At which share of In replaced by Ga does the formation energy of Al2In3As4P (Cm) come to -0.3798 eV/atom, within 0.0040 eV/atom? I used PBE calculations in VASP to find out. My runs can be set up at 0, 33.3, 66.7 and 100 % and nowhere else.

At 100 %, the first run gives -0.4153 eV/atom. At the extreme setting used first, the result was too low. I therefore turned to the remaining side and ran 33.3 %, which gives -0.3540 eV/atom. A straight line through the last two runs reaches the target at about 61 %. The nearest setting available is 66.7 %, which gives -0.3811 eV/atom. With this result the search is finished, after three runs in total.